The aim is to find, among 13 crystals with the rock-salt structure, a crystal whose maximum zone-centre phonon frequency without LO shift is 378 cm⁻¹ within 20 cm⁻¹. Each candidate is calculated in turn with PET-OMat-S in UPET. Earlier calculations provide the bulk modulus for every candidate. The following table collects these values.

| candidate | bulk modulus (GPa) |
|---|---|
| MgO | 153 |
| VC | 274 |
| NbC | 284 |
| TiN | 278 |
| YAs | 74 |
| LuN | 155 |
| ScSb | 64 |
| CdO | 123 |
| BaS | 42 |
| TaN | 297 |
| CaO | 108 |
| TaC | 323 |
| InP | 70 |

Among crystals with the rock-salt structure, a higher bulk modulus mostly goes with a higher maximum zone-centre phonon frequency without LO shift. This is known from earlier results. We use it to choose the next candidate.

The first candidate is TaC, with a maximum zone-centre phonon frequency without LO shift of 518 cm⁻¹. Since the value is too high, VC is taken next for its lower bulk modulus of 274 GPa. The result is 562 cm⁻¹. The value for VC went the wrong way. This shows that the bulk modulus is not the only factor. Since the value is too high, MgO is taken next for its lower bulk modulus of 153 GPa. The result is 369 cm⁻¹. The result agrees with the target of 378 cm⁻¹ within the tolerance. This crystal is the one looked for.